# Search for the biaxial strain in the (001) plane at which Ba2SeS (P4/mmm) reaches a set density

Using GPAW 26.7.0 with PBEsol, I determine at which biaxial strain in the (001) plane the density of Ba2SeS (P4/mmm) is 4.653 g/cm³, to within 0.010 g/cm³. My calculations are restricted to the settings 0, +1.2, +2.4 and +3.6 %, so I cannot evaluate any value in between.

Run 1 is at 0 %. It gives 4.748 g/cm³. So far the value is too high. It is known that stretching a crystal usually lowers its density. I therefore choose +1.2 % as the next setting and obtain 4.653 g/cm³. The result lies within the tolerance. I end the search after two runs.